The question is at which biaxial strain in the (001) plane the volume per atom of Rb2TiCu2S4 (P4_2/mcm) reaches 23.90 Å³, within 0.02 Å³. I answered it with PET-OMat-S calculations in UPET 0.3.1. The settings available are -0.5, 0, +0.5 and +1 %. No other values can be run.

A first calculation at -0.5 % comes out at 23.43 Å³. At this point the result is too low. The physics helps here: stretching a crystal usually gives it more volume. So 0 % is the sensible next step, and it returns 23.58 Å³. The linear estimate through the last two runs is about +1.07 %. Running the nearest setting, +1 %, gives 23.90 Å³. That is within the tolerance, so the search stops here.